### Which of the crystals of space group Cm has the wanted band gap

The aim is to find, among 11 crystals of space group Cm, one whose band gap is 1.087 eV within 0.040 eV. Candidates are done one at a time, with LDA in SIESTA 5.4.2. Before these calculations, all crystal structures had been relaxed with PBEsol. The candidates and their known mean atomic mass are as follows:

| candidate | mean atomic mass (u) |
|---|---|
| Ge5Sn7 | 100 |
| Fe3CoNi3 | 58 |
| Ge4Te2SeS | 82 |
| YSc2Al3N6 | 29 |
| YSc2In3N6 | 51 |
| GaIn4As2P3 | 77 |
| AlGa4As4P | 64 |
| YSc2Ga3N6 | 39 |
| Mn2CuBiSe4 | 87 |
| MgZnSi2O6 | 24 |
| Ca2Si2As3Br3 | 60 |

Among crystals of space group Cm, those with a higher mean atomic mass mostly have a smaller band gap. Earlier results show this. The search uses it.

The first candidate is GaIn4As2P3. Its band gap comes out at 0.000 eV. This is below the target. A candidate with a lower mean atomic mass is needed, and YSc2In3N6 (51 u) is chosen. It gives 1.067 eV. This crystal meets the target of 1.087 eV. The search stops here.